## The volume per atom of Li4IrRuO6 (C2) as a function of biaxial strain in the (010) plane

For Li4IrRuO6 (C2), the volume per atom depends on the biaxial strain in the (010) plane. We look for the setting that gives 9.522 Å³, within 0.020 Å³, using PBE in VASP 6.6.1. Runs can only be made at 0, +0.8, +1.6 and +2.4 %.

We start at 0 %. The result is 9.218 Å³. Here the result is too low. Since stretching a crystal usually gives it more volume, we can tell where to look rather than guess. The next run uses +1.6 %, and it yields 9.421 Å³. A straight line through the last two runs reaches the target at about +2.40 %. The nearest available setting is +2.4 %, which gives 9.527 Å³. This meets the target of 9.522 Å³ within the tolerance. The search took three runs.